# Determination of the share of Ga replaced by Al that gives Ga2O3 (C2/m) a specified lattice parameter a

Calculations with PBEsol in the unnamed code are used to find the share of Ga replaced by Al that brings the lattice parameter a of Ga2O3 (C2/m) to 12.29 Å within 0.02 Å. Calculations are available only at the following settings: 0, 25, 50, 75 and 100 %.

An initial run is made at 75 % and gives 11.96 Å. The value is too low, and one run alone does not indicate the direction of change. A second run at 50 % gives 12.11 Å. From a straight line through the previous two points, the target should be reached at roughly 20 %. The next run, at 25 %, gives 12.15 Å. The previous step moved toward the target without reaching it. A run further on, at 0 %, yields 12.28 Å. This is within the tolerance of the target, and the search ends.